Unnamed-code calculations with PBEsol guide the search. The target is a mean nearest-neighbour distance of 2.4828 Å for AlNi (CsCl type), within 0.0010 Å. We vary the share of Al replaced by Ge. The runs exist for 0, 25, 50, 75 and 100 %, and for no other settings.

We start at 100 %. The result is 2.5364 Å. The first run used a setting at one end of the range and gave a value that is too high. Only settings on one side remain. The next run therefore uses 75 %, which gives 2.5132 Å. We draw a straight line through the last two results. It hits the target near 42 %. We run at 50 %, the closest setting, and get 2.4922 Å. The value moves toward the target but stops short. We push on to 0 %. This gives 2.4788 Å. The last two runs give a linear estimate of about 15 %. We choose 25 %, the closest setting, and find 2.4825 Å. That is close enough to 2.4828 Å, and we stop here after five runs.